This search covers 16 crystals that contain indium. The goal is a band gap of 2.847 eV within 0.200 eV, and we calculate candidates one at a time using G0W0@PBEsol in VASP 6.6.1. All calculations start from structures relaxed with PBEsol.

Below is the mean atomic mass for all candidates, known before the search starts.

| candidate | mean atomic mass (u) |
|---|---|
| GaInAsP (I2_12_12_1) | 72.61 |
| Al2InSb2As (P3m1) | 81.20 |
| InAlN2 (R-3m) | 42.45 |
| AlGa2InAs4 (Pm) | 72.62 |
| GaInAsP (R3m) | 72.61 |
| InB3N4 (P-43m) | 25.41 |
| ScIn3N4 (Pm-3m) | 55.68 |
| YAl2InN4 (P3m1) | 39.21 |
| LiInO2 (P6_3/mmc) | 38.44 |
| AlIn3P4 (P-4m2) | 61.92 |
| In2Si2O7 (C2/m) | 36.16 |
| AlGa2InP4 (P-4m2) | 50.64 |
| InBN2 (R3m) | 38.41 |
| Al2GaInN4 (Pm) | 36.82 |
| AlIn2P3 (I-4m2) | 58.26 |
| GaInBP3 (P3m1) | 48.05 |

Among crystals that contain indium, a higher mean atomic mass has mostly gone with a smaller band gap in earlier results. We use that to guide the choice.

To start, we calculate GaInBP3 and get 0.721 eV. Too low a value calls for a lower mean atomic mass. The candidate In2Si2O7, with 36.16 u, is calculated next and gives 4.997 eV. From a straight line through the last two results, the target lies at a mean atomic mass of about 42.14 u. The best match left is InAlN2, with 42.45 u, and it gives 2.912 eV. That fits the target of 2.847 eV, so this crystal is the answer.